# Search among crystals of space group I4/mmm that contain silver for a given elastic constant C33

Among 11 crystals of space group I4/mmm that contain silver, the search is for one with an elastic constant C33 of 151.3 GPa within 9.0 GPa, using PBEsol calculations in VASP, one candidate at a time.

Earlier calculations give the formation energy of each candidate, as listed below.

```
candidate  formation energy (eV/atom)
Al3Ag                          0.0093
Ag3Cl2F                       −0.5688
Ti2Ag                         −0.0803
BaAg2Se2                      −0.8796
Li3Ag                         −0.1307
AgW4                           0.4507
Mg2Ag                         −0.1740
CuAgSn                         0.0105
YAg2B2C                       −0.1093
SrAg2Ge2                      −0.3821
Ag3BrCl2                      −0.4009
```

Among crystals of space group I4/mmm that contain silver, a higher formation energy has mostly gone with a higher elastic constant C33 in earlier results. The choice of candidates follows this trend.

The search opens with AgW4, which gives 290.8 GPa. Too high. Next comes Li3Ag, whose formation energy is lower, at −0.1307 eV/atom, and its result is 32.3 GPa. According to a straight line through the last two points, a formation energy of about 0.1369 eV/atom should meet the target. The closest remaining choice, CuAgSn at 0.0105 eV/atom, gives 164.1 GPa. The last two results, joined by a straight line, point to a formation energy near −0.0032 eV/atom. Next is Al3Ag, whose formation energy of 0.0093 eV/atom is closest, and it gives 165.9 GPa. With Al3Ag, the result moves away from the target, so the formation energy cannot be all that matters. The search proceeds. Since the result is above the target, the next candidate has a lower formation energy. The choice is Ti2Ag (−0.0803 eV/atom), which gives 155.1 GPa. Its value matches the target of 151.3 GPa within the tolerance, so the search ends here.